### Finding the pressure that gives SiC (P6_3mc) the wanted mean nearest-neighbour distance

The question is at which pressure the mean nearest-neighbour distance of SiC (P6_3mc) reaches 1.85 Å, within 0.01 Å. We answer it with CHGNet 0.3.0 calculations in the chgnet package. Runs exist for 0, 5, 10 and 15 GPa. Those are the only settings we can pick from.

Starting at 5 GPa, the result is 1.88 Å. The current value is too high. It is known that pressure usually brings the atoms closer together. Following that, the next setting is 10 GPa, with a result of 1.87 Å.

Right direction, not far enough. So we continue to 15 GPa and get 1.85 Å. So the result falls within the tolerance, and the search is finished after three runs.

Putting it all together, this table shows each run in the sequence we did them.

| pressure (GPa) | mean nearest-neighbour distance (Å) |
|---|---|
| 5 | 1.88 |
| 10 | 1.87 |
| 15 | 1.85 |